We want a crystal among 11 films with (100) faces that contain fluorine whose minimum direct gap is 4.601 eV to within 0.200 eV. Each candidate is calculated separately with PBE in GPAW. Known mean nearest-neighbour distances from earlier calculations, one per candidate:

\begin{tabular}{lrrr}
\hline
candidate & crystal structure & film & mean nearest-neighbour distance (Å) \\
\hline
YTeF(100) & P4/nmm & 8.1 Å & 2.55 \\
CaCdF4(100) & Pmmn & 7.8 Å & 2.30 \\
BaSrF4(100) & Pmn2\_1 & 8.0 Å & 2.46 \\
Cd2SnF6(100) & I4/mmm & 5.9 Å & 2.32 \\
BaCdSbF(100) & P4/nmm & 4.6 Å & 2.70 \\
BaClF(100) & P4/nmm & 11.1 Å & 2.80 \\
HfNF(100) & Pmn2\_1 & 8.3 Å & 2.03 \\
MgZnF4(100) & P-42\_1m & 4.7 Å & 1.95 \\
RbAlF4(100) & P4/mbm & 7.8 Å & 1.98 \\
BaZnPF(100) & P4/nmm & 6.3 Å & 2.48 \\
KAlF4(100) & I-4m2 & 18.3 Å & 1.89 \\
\hline
\end{tabular}

Earlier results for films with (100) faces that contain fluorine show that those with a larger mean nearest-neighbour distance mostly have a smaller minimum direct gap. This guides the choice. For KAlF4(100), the first candidate, the calculated minimum direct gap is 6.118 eV. The last result is above the target, so HfNF(100) follows, whose mean nearest-neighbour distance of 2.03 Å is larger. It yields 1.926 eV. A linear estimate from the last two results places the target near a mean nearest-neighbour distance of 1.94 Å. The closest candidate left is MgZnF4(100), at 1.95 Å, which yields 4.723 eV. The result meets the target, so this crystal ends the search.